**Screening crystals of space group I4/mmm that contain germanium by their lattice parameter a**

Which of these 11 crystals of space group I4/mmm that contain germanium has a lattice parameter a of 4.1904 Å, within 0.0100 Å? The lattice parameter a is calculated for one candidate at a time with WC in GPAW. The mean atomic mass of every candidate is already known and listed below.

| candidate | mean atomic mass (u) |
|---|---|
| LaRu2Ge2 | 97.3 |
| YNi2Ge2 | 70.3 |
| LaAu2Ge2 | 135.6 |
| LaNi2Ge2 | 80.3 |
| CaCu2Ge2 | 62.5 |
| Ge3Te2Se | 92.0 |
| LaCo2Ge2 | 80.4 |
| SrCu2Ge2 | 72.0 |
| LaPd2Ge2 | 99.4 |
| LaRh2Ge2 | 98.0 |
| SrNi2Ge2 | 70.1 |

We can use a trend seen before in crystals of space group I4/mmm that contain germanium: a higher mean atomic mass mostly comes with a larger lattice parameter a. It points to the next candidate. The search opens with YNi2Ge2, whose lattice parameter a is 4.0193 Å. The value falls short, so we pick LaRu2Ge2, with a higher mean atomic mass of 97.3 u. Its result is 4.2783 Å. By a linear estimate, the target needs a mean atomic mass of about 88.1 u. Among the remaining crystals, Ge3Te2Se is closest at 92.0 u. Its result is 4.1043 Å. After three runs, nothing fits. Judging from the results and the search rule, the mean atomic mass we need should lie between 92.0 u and 97.3 u, and no candidate left to try has a value there. Nearest was Ge3Te2Se, with 4.1043 Å.